The longitudinal speed of sound of crystals of space group P4/mmm and a search for a chosen value

My aim was to find a crystal among 10 crystals of space group P4/mmm with a longitudinal speed of sound of 4.8 km/s, allowing a deviation of 0.2 km/s. Each candidate was calculated separately with PBE in the unnamed plane-wave code. For each candidate, the volume per atom is known from earlier calculations, as shown in the following table.

| candidate | volume per atom (Å³) |
|---|---|
| ScTaCo2 | 15.087 |
| V2SiC | 11.787 |
| TaNbN2 | 10.784 |
| MnCdTe2 | 26.763 |
| LaHf2CuO6 | 13.800 |
| HfNbC2 | 11.873 |
| BaHfAl2O6 | 10.692 |
| SrCaNb2O6 | 13.206 |
| ZnAgPt2 | 15.585 |
| Sc2CN | 12.133 |

My choice was guided by a trend in earlier results for crystals of space group P4/mmm: those with a larger volume per atom mostly have a lower longitudinal speed of sound. The search started with TaNbN2, whose longitudinal speed of sound turned out to be 6.4 km/s. To bring the result down, I went to ZnAgPt2, which has a larger volume per atom (15.585 Å³). Its result was 3.9 km/s. A linear estimate from the last two results pointed to a volume per atom of about 13.857 Å³. I picked LaHf2CuO6, with 13.800 Å³, as the closest remaining crystal and obtained 5.5 km/s. I drew a straight line through my last two results, which reaches the target at a volume per atom of roughly 14.581 Å³. I therefore chose ScTaCo2, whose volume per atom is 15.087 Å³, and got 4.9 km/s. I took this crystal as the answer, having made four runs.